Finding the pressure that gives Na2Li2SeO (R3m) a chosen minimum direct gap

We ask at which pressure the minimum direct gap of Na2Li2SeO (R3m) reaches 3.3 eV within 0.1 eV, and answer this with HSE06@PBE calculations in GPAW. We use crystal structures that were previously relaxed with PBEsol. We compute this quantity only at 0, 3, 6 and 12 GPa.

The first run, at 0 GPa, gives 2.6 eV.

The search starts at one end of the range, where the value turns out too low. The remaining settings all lie on one side, and the run with 6 GPa returns 2.9 eV.

A straight line through the last two runs reaches the target at about 14.0 GPa. The nearest available setting, 12 GPa, gives 3.3 eV.

This result lies within the tolerance, and the search ends.